Choosing among point defects in crystals that contain gallium to match a set defect formation energy

We want to find, among 13 point defects in crystals that contain gallium, one with a defect formation energy of 2.0 eV, give or take 0.1 eV. Candidates are calculated one after another with PBEsol in GPAW 26.7.0.

Earlier calculations give the following maximum shifts of a host atom for the candidates.

```
candidate,crystal structure,defect,max. shift of a host atom (Å)
Ga6SbAs5,Cm,"As vacancy (site 1 of 5), cell of 23 atoms",0.55
AlGaTe2,–,"Ga-on-Te antisite (next to 3 Ga), sheet, cell of 36 atoms",0.15
Ga3Sb2As,P3m1,"Ga-on-As antisite, cell of 24 atoms",0.08
Al3GaP4,P-43m,"P interstitial, cell of 33 atoms",1.12
Li3Ga2,R-3m,"Ga vacancy, cell of 34 atoms",2.22
Al2GaAs3,Imm2,"As vacancy (next to 3 Al and 1 Ga), cell of 29 atoms",0.45
Li3GaIn,R3m,"Li vacancy (next to 3 Ga, 4 In and 7 Li), cell of 34 atoms",0.45
AlGa2As3,Imm2,"As-on-Ga antisite, cell of 30 atoms",0.14
GaTe,–,"Ga vacancy, sheet, cell of 35 atoms",1.61
Al7Ga,Cmmm,"Ga-on-Al antisite (next to 12 Al), cell of 32 atoms",0.02
Ga4C3,R-3m,"C vacancy (6-fold site), cell of 27 atoms",0.06
Ga3SbAs2,Cm,"Sb-on-As antisite (site 1 of 4), cell of 36 atoms",0.14
GaAlAs2,P3m1,"Al vacancy (site 2 of 3), cell of 35 atoms",0.28
```

For point defects in crystals that contain gallium, previous results suggest that the defect formation energy is usually higher when the maximum shift of a host atom is larger. This steers the search.

The search begins with the Ga-on-Te antisite in AlGaTe2, giving 2.2 eV. This is above the target, so we move to a crystal with a smaller maximum shift of a host atom, namely the Ga-on-Al antisite in Al7Ga (0.02 Å), which gives 0.1 eV. The value falls short of the target, which points to a larger maximum shift of a host atom. The next candidate is the As-on-Ga antisite in AlGa2As3, with 0.14 Å, giving 2.0 eV. This crystal is the one sought, which ends the search after three runs.